Searching crystals that contain caesium for a crystal with a target band gap

Goal: a band gap of 1.47 eV (tolerance 0.20 eV) among 13 crystals that contain caesium. Method: LDA in CP2K, one candidate per run.

The table below gives the formation energy of each candidate, taken from earlier calculations.

| candidate | structure | formation energy (eV/atom) |
|---|---|---|
| CsRbSnI6 | F-43m | -1.2720 |
| Cs2HgF4 | I4/mmm | -2.3700 |
| CsKS | half-Heusler | -1.1221 |
| CsRbLa2Si8 | C2 | -0.1653 |
| Cs2ZrF6 | P-3m1 | -3.6432 |
| Cs2SnCl6 | Fm-3m | -1.7612 |
| CsKMgSe2 | P-4m2 | -0.8291 |
| CsKCa2Sb2 | Pmmm | -0.6142 |
| Cs2HgSnTe4 | I-42m | -0.6053 |
| Cs2GaInSe4 | I-42m | -0.9249 |
| CsAgO | I4/mmm | -0.8857 |
| Cs2CdSnCl6 | P4/mmm | -1.6452 |
| CsMgCl3 | R-3m | -2.1629 |

I guide the choice by a trend seen in earlier results for crystals that contain caesium: those with a higher formation energy mostly have a smaller band gap.

I began with Cs2HgSnTe4, whose band gap I calculated as 0.53 eV.

Since the value falls short of the target, I took Cs2GaInSe4, whose formation energy is lower at -0.9249 eV/atom. The result was 1.77 eV.

The two latest results, joined by a straight line, point to a formation energy of roughly -0.8476 eV/atom. I chose CsKMgSe2, whose formation energy of -0.8291 eV/atom is closest, and got 1.42 eV.

With this result inside the tolerance, I have found the crystal, after three runs.